In this exercise, the strain along [001] under uniaxial stress is varied until the band gap of Zn2GaAgO4 (P2/m) equals 0.645 eV within 0.005 eV. The values are calculated with PBEsol using Quantum ESPRESSO. The search is restricted to the settings at which runs can be performed, namely -1.2, 0, +1.2 and +2.4 %.

The calculation at 0 %, our starting point, gives 0.684 eV. This value is too high. One run alone cannot show which way to go, so we next calculate at −1.2 %, with the result 0.716 eV. A linear estimate from the last two results places the target near +1.5 %. We therefore run at +1.2 %, the nearest setting available, and obtain 0.647 eV. This lies within the tolerance of the target, and the search ends here after three runs.